We look for the biaxial strain in the (100) plane that brings the density of Al4AsP3 (Pm) to 2.72 g/cm³ (tolerance 0.01 g/cm³), calculating with GFN1-xTB in tblite. Only a fixed set of settings can be run here: -1.5, -0.75, 0, +0.75 and +1.5 %.

A first run at 0 % comes out at 2.67 g/cm³. We are too low at the moment. Since stretching a crystal usually lowers its density, -1.5 % is the sensible next step. It comes out at 2.72 g/cm³. This meets the target, and we stop.